This protocol describes a search for the share of As replaced by P at which the volume per atom of BAs (wurtzite) equals 13.7 Å³ within 0.1 Å³. All runs use r2SCAN in the unnamed code. No settings other than 0, 25, 50, 75 and 100 % can be used for a run.

The starting point is 75 %, with a result of 12.2 Å³. Too low. To learn the direction, we make a second run at 25 %, which yields 13.2 Å³.

The last step went the right way but not far enough. We go further, to 0 %, and obtain 13.7 Å³. This lies within the tolerance around the target of 13.7 Å³, so the search ends after three runs.

The table below lists every run described above, in the order in which it was made.

```json
[
  {"share replaced (%)": 75, "volume per atom (Å³)": 12.2},
  {"share replaced (%)": 25, "volume per atom (Å³)": 13.2},
  {"share replaced (%)": 0, "volume per atom (Å³)": 13.7}
]
```